A crystal with a volume per atom of 20.44 Å³, within 0.50 Å³, is sought among 12 crystals of space group P4/nmm that contain oxygen. One candidate at a time is calculated with MACE-MPA-0+D3(BJ) in MACE 0.3.16.

The candidates and their known mean atomic masses are listed below.

```
candidate   mean atomic mass (u)
CdSnO2                        66
YIO                           77
BiBrO                        102
MgZnSn2O4                     49
NbPO5                         29
BaSrZrHfO6                    59
Na2BH4ClO4                    13
LaBiSe2O                     104
CeHfO4                        64
YCuSeO                        62
LuBiS2O                       93
NbAsO5                        35
```

Earlier results for crystals of space group P4/nmm that contain oxygen show that those with a higher mean atomic mass mostly have a larger volume per atom. This guides the choice among the candidates.

For CdSnO2, the first candidate, the volume per atom is 15.98 Å³. The value lies below the target. The next choice is LuBiS2O, with a higher mean atomic mass of 93 u. It gives 20.58 Å³. This crystal meets the target within the tolerance. The search is complete.